Finding the biaxial strain in the (001) plane that gives YSc2Al3N6 (C2/m) the wanted strain normal to the plane

I looked for the biaxial strain in the (001) plane that brings the strain normal to the plane of YSc2Al3N6 (C2/m) to −0.8 %, within 0.1 %, using PBEsol in VASP. For reference, the setup only allows runs at -2, -1, +1 and +2 %.

The first run, at +1 %, gives −0.4 %.

The current value is too high, and a crystal that is stretched in a plane usually gets thinner across it. That makes +2 % the sensible next step. It gave −0.8 %. Good enough, as it's inside the tolerance, and the search ends there.